The question for this entry: which of 12 crystals that contain carbon has a maximum zone-centre phonon frequency without LO shift of 679 cm⁻¹, within 9 cm⁻¹? We calculate the maximum zone-centre phonon frequency without LO shift with PET-OMAD-S in UPET, one candidate at a time. The table below lists the mean nearest-neighbour distance of each candidate, taken from earlier calculations.

```json
[
  {"candidate": "HfTa2CN2", "structure": "P3m1", "mean nearest-neighbour distance (Å)": 2.199},
  {"candidate": "Ge5C", "structure": "I-4m2", "mean nearest-neighbour distance (Å)": 2.259},
  {"candidate": "Ge11C3", "structure": "Cm", "mean nearest-neighbour distance (Å)": 2.129},
  {"candidate": "HfTaC2", "structure": "P4/mmm", "mean nearest-neighbour distance (Å)": 2.252},
  {"candidate": "GePb3C2", "structure": "Cmc2_1", "mean nearest-neighbour distance (Å)": 2.381},
  {"candidate": "Ti2MoCN2", "structure": "P3m1", "mean nearest-neighbour distance (Å)": 2.097},
  {"candidate": "Ga4C3", "structure": "R-3m", "mean nearest-neighbour distance (Å)": 2.009},
  {"candidate": "Ge2SnC2", "structure": "R3m", "mean nearest-neighbour distance (Å)": 2.105},
  {"candidate": "VWCN", "structure": "R3m", "mean nearest-neighbour distance (Å)": 2.063},
  {"candidate": "LuZnAlC2", "structure": "P-4m2", "mean nearest-neighbour distance (Å)": 2.176},
  {"candidate": "GePb2C", "structure": "P3m1", "mean nearest-neighbour distance (Å)": 2.418},
  {"candidate": "TaWCN", "structure": "P31m", "mean nearest-neighbour distance (Å)": 2.187}
]
```

To pick candidates we lean on earlier results for crystals that contain carbon: those with a larger mean nearest-neighbour distance mostly have a lower maximum zone-centre phonon frequency without LO shift.

Our first calculation is for Ge5C: 518 cm⁻¹. Too low. The next candidate is Ge11C3, with a smaller mean nearest-neighbour distance of 2.129 Å, and it gives 620 cm⁻¹. Fitting a straight line to the last two results gives an estimated mean nearest-neighbour distance of 2.054 Å. VWCN, at 2.063 Å, is the best match left. It yields 753 cm⁻¹. A straight line through the last two results puts the target at a mean nearest-neighbour distance of about 2.100 Å. Of the candidates left, Ti2MoCN2 comes nearest (2.097 Å), and it gives 675 cm⁻¹. That is within the tolerance, so this is the crystal we were looking for.